**Search over pressure for a wanted volume per atom of Rb2KNb3O9 (P3m1)**

At which pressure does the volume per atom of Rb2KNb3O9 (P3m1) reach 12.84 Å³ within 0.09 Å³? Determined by calculations with PET-OMat-S+D3(BJ) in UPET 0.3.1. Of all settings, only 0, 3, 6 and 12 GPa can be used for runs.

Run 1 at 12 GPa: 12.63 Å³.
The result is too low, and pressure lowers the volume per atom. The search therefore continues with 6 GPa, giving 13.08 Å³.
No setting meets the target of 12.84 Å³. The neighbouring settings 6 GPa and 12 GPa bracket it, but neither is within tolerance. Closest is 12 GPa with 12.63 Å³. A linear interpolation reaches the target at about 9.2 GPa.